### Finding the strain along [100] under uniaxial stress that gives Hf3TiO8 (Immm) a chosen transverse strain

At which strain along [100] under uniaxial stress does the transverse strain of Hf3TiO8 (Immm) reach -0.44 %, within 0.10 %? This is answered by calculations with PBEsol in VASP 6.6.1. The possible settings for a run are limited to -3, -1.5, +1.5 and +3 %, so the answer has to be found among these values.

At +3 %, the starting point, the calculation gives -0.96 %. The value so far is too low. Since a crystal that is stretched in one direction usually shrinks across it, the next run moves to +1.5 %, which gives -0.48 %. With this the target of -0.44 % is met within the tolerance, and the search is complete.